Among 11 crystals that contain nitrogen, one with an effective electron mass of 0.625 mₑ within 0.020 mₑ is sought. Each candidate is calculated separately using LDA in CP2K 2026.2.

The following table gives the band gap of every candidate. These values come from earlier calculations.

\begin{tabular}{lrr}
\hline
candidate & structure & band gap (eV) \\
\hline
Sc2AlInN4 & Pmmm & 0.69 \\
ScAl2GaN4 & P3m1 & 2.90 \\
Ge5SnN8 & Pm & 2.15 \\
Si3N4 & I-43d & 4.02 \\
Ge3N4 & I-43d & 2.42 \\
YAlN2 & P-6m2 & 0.58 \\
AlInB2N4 & P3m1 & 0.93 \\
Ca2NCl & R-3m & 2.26 \\
AlBN2 & Pmc2\_1 & 4.10 \\
AlGaInN3 & Cm & 1.43 \\
Mg3Al2Si3N8 & Pm & 2.82 \\
\hline
\end{tabular}

Among crystals that contain nitrogen, a larger band gap has mostly gone together with a larger effective electron mass in earlier results, and the choice was made accordingly. For the first candidate, Ge3N4, the result is 0.254 mₑ. Because the result is too low, AlBN2 is calculated next, as its band gap of 4.10 eV is larger. It gives 0.676 mₑ. A straight line through the last two results puts the target at a band gap of about 3.90 eV. Of the crystals left, Si3N4 comes nearest, at 4.02 eV, and gives 0.617 mₑ. This is the crystal being searched for, and the search ends after three runs.